Data for Al4GaSb5 (Imm2): volume per atom against strain along [010] under uniaxial stress

For Al4GaSb5 (Imm2), the strain along [010] under uniaxial stress is to be found at which the volume per atom equals 29.331 Å³ to within 0.020 Å³. The question is answered by calculations with PBEsol, using VASP. No settings other than -1, 0, +1 and +2 % were considered in the calculations.

First, a run at 0 % is performed, giving 29.194 Å³. The next run used +1 %, which gave 29.333 Å³. This setting was chosen on the side indicated by physics, since stretching a crystal usually gives it more volume and the preceding value was too low.

The target 29.331 Å³ is thereby reached within the tolerance, and no further runs were made. By interpolation between the runs, a value of exactly 29.331 Å³ corresponds to about +0.99 %.